The aim is to establish, by GFN1-xTB calculations in tblite 0.8.0, the pressure at which the density of AlGaAsP (Pmc2_1) equals 3.84 g/cm³ to within 0.01 g/cm³. Calculations can only be run at the following settings: 0, 0.5, 1, 1.5 and 2 GPa.

We began at 2 GPa, which gives 3.89 g/cm³. With the current result too high, the search moves to 1.5 GPa, because pressure raises the density. The new value is 3.87 g/cm³. The last step went the right way but not far enough, so the next run was at 1 GPa. It gives 3.84 g/cm³. The value falls within tolerance, which concludes the search after three runs.